The aim is to find which of 15 crystals that contain carbon has an elastic constant C12 of 129.4 GPa, within 5.0 GPa. The elastic constant C12 is calculated with PET-MAD-S 1.6 in UPET 0.3.1, one candidate at a time.

For each candidate, the formation energy has been computed before. The following table lists these values.

\begin{tabular}{lr}
\hline
candidate & formation energy (eV/atom) \\
\hline
Si4GeC5 (R3m) & -0.198 \\
TaSi4Ge4C (R3m) & 0.332 \\
Ti2VCN2 (P3m1) & -1.495 \\
Zr3TaC4 (Pm-3m) & -0.969 \\
Si4GeSnC2 (P3m1) & 0.370 \\
Ti4CN2 (I4/mmm) & -1.558 \\
Ta2Nb3C5 (R-3m) & -0.708 \\
LiIn2TlC2 (P-6m2) & 0.315 \\
Zr2Nb2CN (P4mm) & -0.732 \\
Ta3WC4 (R-3m) & -0.493 \\
Ta8C5 (R-3m) & -0.717 \\
TiMoC (I-4m2) & -0.478 \\
TiNb4C2N3 (R-3m) & -1.056 \\
LaB2C2 (P4/mbm) & -0.569 \\
Ta6CN2 (P312) & -0.952 \\
\hline
\end{tabular}

The search is guided by a trend seen in earlier results for crystals that contain carbon, where a higher formation energy mostly comes with a lower elastic constant C12. The first candidate is Si4GeC5, and its elastic constant C12 comes out as 91.5 GPa. The value is below the target. The next candidate therefore has a lower formation energy: Ta8C5, at -0.717 eV/atom, gives 134.1 GPa. This crystal meets the requirement, and the search is complete after two runs.